## Search among crystals of space group P422 for a given lattice parameter a

Among 10 crystals of space group P422, which one reaches a lattice parameter a of 6.78 Å within 0.05 Å? PET-OMat-S calculations in UPET 0.3.1 test one candidate at a time.

Known values of the mean atomic mass for all candidates:

```
candidate  mean atomic mass (u)
TaWTe8                      139
TaVTe8                      125
TaNbTe8                     129
ZrHfV2O8                     42
TaNbS8                       53
TaVSe8                       86
TaVS8                        49
NbSbTe8                     124
Hf8Al3Ge                    132
TaNbSe8                      91
```

For crystals of space group P422, earlier results link a higher mean atomic mass to a larger lattice parameter a in most cases. The choice of the next candidate follows this trend.

The calculation for NbSbTe8 comes first and yields 6.62 Å.

This is too low, so the next candidate has a higher mean atomic mass: Hf8Al3Ge, at 132 u. It gives 6.74 Å.

This is the crystal that was looked for, and the search stops here.